Calculations with PBE in VASP 6.6.1 were run for NiSi2 (fluorite) to find the biaxial strain in the (111) plane giving a density of 4.78 g/cm³, within 0.01 g/cm³. Runs could be carried out only at -2, -1, 0, +1 and +2 %.

We started at 0 %, which gave 4.73 g/cm³. The result was too low, and it is known that stretching a crystal usually lowers its density. The search therefore moved to -2 %, which gave 4.84 g/cm³.

From the last two runs, a linear estimate placed the target near -0.9 %. We used the closest available setting, -1 %, and obtained 4.78 g/cm³. With this result inside the tolerance, the search was complete after three runs.